### Adjusting strain along [1-100] under uniaxial stress to reach a target static permittivity for ZrHfS4 (P-3m1)

Using VASP 6.6.1 with PBE+D3(BJ), we determined which strain along [1-100] under uniaxial stress brings the static permittivity of ZrHfS4 (P-3m1) to 35.0, allowing a deviation of 0.1. Runs are available at -2.4, -1.6, -0.8 and 0 % and at no other settings.

The initial setting of 0 % results in 33.6.

An undershoot at the very first run, which used the outermost setting, leaves a single direction open. Moving one step in that direction, to -0.8 %, gives 33.8.

This moves towards the target but does not reach it. Continuing in the same direction to -1.6 % yields 34.3.

The last two values, joined by a straight line, point to about -2.72 %. Since -2.4 % is the closest available setting, it was used next and gives 35.0.

This meets the target within the tolerance, and the search is therefore complete.

A full record of the runs, in the order in which they were made, is given below.

```
strain (%),static relative permittivity
0,33.6
-0.8,33.8
-1.6,34.3
-2.4,35.0
```